# Finding the pressure that gives TaNb2N3 (P-3m1) a chosen lattice parameter a

The aim is to find the pressure at which TaNb2N3 (P-3m1) has a lattice parameter a of 3.123 Å, within 0.001 Å. The runs were made with r2SCAN in VASP 6.6.1. For this question the available settings are 0, 2.5, 5, 7.5 and 10 GPa. No other values can be computed.

At 2.5 GPa, the first run yields 3.115 Å.

Here the value is too low, and pressure usually shortens the lattice parameters. This points to 0 GPa as the next setting, which yields 3.123 Å. This meets the target: at 0 GPa, the result is 3.123 Å, after two runs in total.